### Tuning of the minimum direct gap of Ga2SiS (I-42d) by strain along [100] under uniaxial stress

For Ga2SiS (I-42d), the strain along [100] under uniaxial stress giving a minimum direct gap of 2.21 eV within 0.01 eV is located with HSE06 calculations in the unnamed plane-wave code. Results can be obtained at -1, 0, +1 and +2 % and at no intermediate or additional settings.

At 0 %, a value of 2.18 eV is obtained.

This is too low, and the direction is not yet known, so a second run is made at -1 %. It gives 2.21 eV.

The target of 2.21 eV is thus met within the tolerance, and the search is concluded after two runs.